### Finding the share of Li replaced by Na that gives Li3TaSe3S (R3m) a target density

The aim of this search is to find the share of Li replaced by Na at which the density of Li3TaSe3S (R3m) reaches 3.05 g/cm³, within 0.04 g/cm³. Each run is a PBEsol calculation in the unnamed plane-wave code. Runs are available only at the following settings: 0, 33.3, 66.7 and 100 %.

The first run, at 100 %, gives 2.47 g/cm³. The first run used the setting at one end of the available range, and its result was too low. Only settings on one side of it remain, so the next run uses 33.3 %, which gives 3.02 g/cm³. That is close enough to the target of 3.05 g/cm³, and the search stops after two runs.